### Adjusting biaxial strain in the (001) plane to reach a target band gap for ZrZnTl2S4 (C2/m)

This section describes a search for the biaxial strain in the (001) plane at which the calculated band gap of ZrZnTl2S4 (C2/m) equals 1.64 eV within 0.01 eV. All runs used HSE06@PBE as implemented in GPAW. The crystal structures had previously been relaxed with PBE. Runs are available at 0, +1, +2 and +3 % and at no other settings.

The first run, at 0 %, gives 1.77 eV. Since the first run was made at an extreme setting and the value obtained was too high, the remaining settings all lie on one side. Of these, +1 % is the next, and it gives 1.71 eV. The last two values, joined by a straight line, point to about +2.2 %. Since +2 % is the closest available setting, it was used next and gives 1.64 eV. This meets the target within the tolerance, and the search is therefore complete.